The question is at which biaxial strain in its plane the mean nearest-neighbour distance of NbAlAs2Br2 (single layer) reaches 2.5691 Å, within 0.0002 Å. It is answered by MACE-MPA-0+D3(BJ) calculations in MACE. Runs may be carried out at -1.6, -0.8, 0, +0.8 and +1.6 %, and at no other settings.

The search is started at +0.8 %, where 2.5686 Å results.

It is known that stretching a crystal usually moves its atoms apart. With the current value too low, the search was therefore moved to +1.6 %, which gave 2.5691 Å.

The result lies close enough to the target, and no further runs are needed. In total, two runs were made.